Finding the biaxial strain in the (001) plane at which SnPb2SeS2 (Imm2) reaches a target in-plane stress

Target: an in-plane stress of 2.60 GPa (tolerance 0.30 GPa) for SnPb2SeS2 (Imm2), to be reached by adjusting the biaxial strain in the (001) plane. Method PBEsol, code VASP 6.6.1. The choice of setting is restricted to -3, -1.5, +1.5 and +3 %.

The first run, at +1.5 %, gives 1.45 GPa. Because more stretching needs more tensile stress, a value that is too low calls for a move toward +3 %. That run gives 2.80 GPa. That meets the target of 2.60 GPa. Search complete. Between the runs, an interpolation puts exactly 2.60 GPa at about +2.78 %.